### Search for the biaxial strain in the (001) plane that yields a target volume per atom in HfPtSi2 (Pmn2_1)

A target volume per atom of 15.49 Å³ for HfPtSi2 (Pmn2_1), within 0.02 Å³, is approached by varying the biaxial strain in the (001) plane, with each run computed using PBE in VASP. Only the settings -3.6, -2.4, -1.2 and 0 % were accessible to the calculations.

An initial run at -3.6 % yields 15.33 Å³.

The current value was too low. Given that stretching a crystal usually gives it more volume, a run at -2.4 % was carried out, and 15.37 Å³ was found.

The change was in the correct direction yet insufficient. A run further along, at -1.2 %, yields 15.50 Å³.

The tolerance is therefore satisfied, and the search was completed after three runs.